Using GPAW 26.7.0 with PBE, we calculate the density of 14 crystals of four elements one by one until one comes to 4.473 g/cm³, within 0.200 g/cm³. The known mean atomic mass of all candidates is listed in the following table.

```
candidate,mean atomic mass (u)
BaCd2TeC (P3m1),100.35
Cs2TlAuI6 (P4/mmm),142.86
Co2ReWP2 (Pmn2_1),91.64
Si3Ge5Sn2C10 (C2),40.25
NaLi2AgSe2 (P-4m2),50.45
ZrHfW2P4 (Pmm2),95.16
InHClF (Pmmm),42.57
Ba3SrBiSb (Imm2),138.39
Na2In3Sn2Pb (Pmmm),104.38
Al3BiAs2O12 (C2),35.10
Ca2TiMoO6 (Fm-3m),32.00
Sc2AlBN4 (P4/mmm),22.97
Ca2MgGe2Pb (I-4),76.15
SrCaTeS (R3m),71.84
```

In earlier results for crystals of four elements, the mean atomic mass and the density mostly rose together, with a higher mean atomic mass matching a higher density. This informs which candidate comes next.

Starting with SrCaTeS, we obtain 3.960 g/cm³.

To raise the value, the next candidate has a higher mean atomic mass. This is Ca2MgGe2Pb at 76.15 u, giving 4.369 g/cm³.

The result is close enough to 4.473 g/cm³, and this crystal completes the search.